## Selecting a crystal from crystals of three elements by its minimum direct gap

The task is to identify, among 8 crystals of three elements, a crystal whose minimum direct gap equals 0.935 eV within 0.030 eV. Calculations are performed with vdW-DF2 in SIESTA for one candidate at a time. The structures used here were not relaxed in the present calculations but had previously been relaxed with PBE+D3(BJ).

To guide the search, we use the mean atomic mass, which is known for each candidate and is shown below.

| candidate | mean atomic mass (u) |
|---|---|
| ZrGeTe4 (Cmc2_1) | 112.4 |
| InB7N8 (Imm2) | 18.9 |
| WMoO4 (P-6m2) | 57.3 |
| Ga2SeS (P-6m2) | 62.6 |
| In3Se2S (Cm) | 89.1 |
| ZrHfS4 (C2/m) | 66.3 |
| WMo2S6 (Cm) | 63.1 |
| Ga2SeS (P-3m1) | 62.6 |

In earlier results for crystals of three elements, those with a higher mean atomic mass have mostly shown a smaller minimum direct gap, and the selection of candidates relies on this.

The first candidate is In3Se2S, for which the minimum direct gap comes out as 0.374 eV.

Since the result lies below the target, we turn to a crystal with a lower mean atomic mass, namely WMoO4 at 57.3 u. It gives 1.318 eV.

From the last two results on a straight line, the target lies at about 70.2 u in mean atomic mass. The run on ZrHfS4 (66.3 u) gives 0.740 eV.

The straight line through the last two results hits the target near 63.3 u in mean atomic mass. Of the crystals left, WMo2S6 is nearest, with 63.1 u. It comes out at 0.906 eV.

The calculation for WMo2S6 gives 0.906 eV, which is within the tolerance, so the search is complete after four runs.